We determine the biaxial strain in its plane for which the band gap of Hf2TiSe3S3 (single layer) comes to 0.533 eV, within 0.010 eV, by a sequence of calculations with PBE in VASP. At settings other than 0, +1, +2 and +3 %, no runs could be done.

The search begins at 0 %, where the result is 0.346 eV.

Since the search began at an end of the range and the result there is too low, only one side of the range is left to examine. The calculation at +2 % gives 0.529 eV. The deviation from the target is now within the tolerance, and the search is concluded.